At which biaxial strain in the (0001) plane does the volume per atom of BaMg2Bi2 (P-3m1) reach 32.07 Å³, within 0.10 Å³? This is answered with PBE+D3(BJ) calculations in VASP. The calculations are limited to -3, -1.5, 0, +1.5 and +3 %, and no other settings are possible.

We start at -1.5 % and obtain 32.70 Å³. The value so far is too high. Since stretching a crystal usually gives it more volume, the next setting should lie on the side that corrects this, so the next run uses -3 %. It gives 32.03 Å³. That is close enough to the target 32.07 Å³, and the search ends after two runs.